A screen of crystals that contain magnesium by Debye temperature

This brief searches 11 crystals that contain magnesium for one whose Debye temperature is 204.14 K, to within 6.00 K. Each candidate is calculated in turn with PET-MAD-S 1.6, using UPET.

For every candidate, the mean atomic mass is known in advance and given below.

```
candidate       structure  mean atomic mass (u)
Mg4Ga2Ag2Se3S5         P1                 53.10
MgAlSe2I             P2/m                 67.23
MgCd2Ag3            P-3m1                 95.46
Mg4TeS3                Cm                 40.12
MgCu7Se2S6           P3m1                 51.21
MgAgP              P4/nmm                 54.38
Mg3Pd2              P-3m1                 57.15
MgZnCd2Te4          P-4m2                103.11
MgHgSe2             P-4m2                 95.71
MgCu2GeTe4            I-4                 91.80
CsRbMg2F6          P4/mmm                 38.10
```

The choice here is guided by earlier results for crystals that contain magnesium: a higher mean atomic mass mostly comes with a lower Debye temperature.

1. We start with CsRbMg2F6, which gives 431.69 K.
2. To bring the value down, the search moves to a higher mean atomic mass. With 95.71 u, MgHgSe2 is chosen, and it gives 182.50 K.
3. A linear estimate from the last two results places the target near a mean atomic mass of 90.71 u. The closest remaining candidate is MgCu2GeTe4 (91.80 u), which yields 205.46 K.

This is the crystal that was sought, and no further candidates need to be checked.